## Screening crystals of four elements for a target minimum direct gap

Goal: find one of 9 crystals of four elements with a minimum direct gap of 0.5 eV, within 0.1 eV. Candidates are calculated one by one with SCAN in VASP 6.6.1. The structures used here come from an earlier relaxation with r2SCAN+D3(BJ).

The mean atomic mass is already known for each candidate:

\begin{tabular}{lr}
\hline
candidate & mean atomic mass (u) \\
\hline
GeSnSe3S (Pm) & 76.7 \\
NbCuSe2O7 (Cmcm) & 38.8 \\
BiSb3Te2Se4 (Pm) & 114.5 \\
Ga2In2Se3S (P3m1) & 79.8 \\
H2C11OF4 (P-1) & 12.6 \\
Zr2PtSnS8 (C2/m) & 62.7 \\
GaB3PN3 (Pmm2) & 21.9 \\
H6C6Br3N (P2\_1/m) & 20.7 \\
WMoSe2S2 (Cm) & 83.6 \\
\hline
\end{tabular}

In earlier results for crystals of four elements, the mean atomic mass and the minimum direct gap mostly move in opposite directions. A higher mean atomic mass points to a smaller minimum direct gap. This guides the search. The first candidate is Zr2PtSnS8. Its minimum direct gap comes out as 1.3 eV. The result is above the target. Next is WMoSe2S2, whose mean atomic mass is higher, at 83.6 u. It gives 1.6 eV. WMoSe2S2 goes the wrong way. The mean atomic mass alone does not decide the result. We continue. To bring the value down, the next candidate has a higher mean atomic mass: BiSb3Te2Se4 (114.5 u). The result is 0.5 eV. BiSb3Te2Se4 gives 0.5 eV and meets the target. It took three runs in all.